### Search among crystals of four elements for a prescribed formation energy

The search concerns which of 12 crystals of four elements has a formation energy of -1.39 eV/atom to within 0.10 eV/atom. Candidates are evaluated one by one using PBE in VASP 6.6.1.

The table below lists the previously known mean atomic mass of each candidate.

| candidate | mean atomic mass (u) |
|---|---|
| MnCuGe2O6 (R3) | 36 |
| Ho3Mn2Te3Se4 (P6_3) | 109 |
| La2YTi3O9 (P-3m1) | 44 |
| Zr2TiSiO8 (P-4m2) | 32 |
| GaInSbAs (I2_12_12_1) | 95 |
| GaInSbN (P222_1) | 80 |
| LuFeBi2O6 (R3) | 74 |
| NdCo6Si5Sb (P-6m2) | 58 |
| Dy8Fe2Rh3B12 (C2/m) | 74 |
| Mg6TeSe2S3 (P4/mmm) | 44 |
| HgSnTeSe (Ima2) | 131 |
| Ba6BiSbN2 (P-6m2) | 118 |

Candidates are selected on the basis that, for crystals of four elements, earlier results mostly link a higher mean atomic mass with a higher formation energy.

Mg6TeSe2S3 is calculated first and gives -1.19 eV/atom.

The value exceeds the target, so a candidate with a lower mean atomic mass is chosen. For MnCuGe2O6 (36 u), -1.35 eV/atom is obtained.

This result is within the tolerance, so this crystal was identified as the one sought.